The density of Rb2CdCl4 (I4/mmm) is to be brought to 4.03 g/cm³, within 0.04 g/cm³, by choosing the share of Cl replaced by I. Each run is a PBE+D3(BJ) calculation in VASP. The available settings are 0, 25, 50, 75 and 100 %. Runs cannot be performed anywhere else.

We start at 0 % and obtain 3.20 g/cm³. Since the first run was already at an end of the range and came out too low, all remaining settings lie on one side. 25 % is next and gives 3.40 g/cm³. The last step went the right way but not far enough, so we go on to 50 %. It gives 4.01 g/cm³. The result agrees with the target of 4.03 g/cm³ within the tolerance, so no further runs are needed.